### Picking one of the crystals of three elements by its transverse speed of sound

We search 15 crystals of three elements for a transverse speed of sound of 2.06 km/s. The tolerance is 0.10 km/s. Candidates are calculated one at a time with MACE-MPA-0 in MACE 0.3.16. For each candidate, earlier calculations provide the mean nearest-neighbour distance. These values are collected below.

| candidate | mean nearest-neighbour distance (Å) |
|---|---|
| TiWSi4 (P4/nmm) | 2.608 |
| CuSnP2 (I-42d) | 2.358 |
| Ti4NbN5 (I4/mmm) | 2.088 |
| Al3AsP2 (Cc) | 2.390 |
| Ca3PbO (Pm-3m) | 2.656 |
| Zn6Se5S (C2/m) | 2.615 |
| NbNi6Mo (P-6m2) | 2.551 |
| TiAl3Pt2 (P-3m1) | 2.678 |
| Zr2MoN3 (Immm) | 2.248 |
| YAl3N4 (Cmmm) | 2.095 |
| RhIrW6 (Pm-3) | 2.551 |
| In2CO (P4/mmm) | 2.312 |
| NiRuGe4 (R-3m) | 2.503 |
| Ga3AlN4 (P3m1) | 1.940 |
| In4As3P (I-42m) | 2.622 |

For crystals of three elements, mean nearest-neighbour distance and transverse speed of sound tend to move in opposite directions. A larger mean nearest-neighbour distance mostly means a lower transverse speed of sound. This trend steers the search.

We calculate NbNi6Mo first. Its transverse speed of sound is 3.12 km/s.

Above the target, so we move to a larger mean nearest-neighbour distance. TiAl3Pt2 (2.678 Å) yields 2.00 km/s.

This crystal is the one sought. The search took two runs.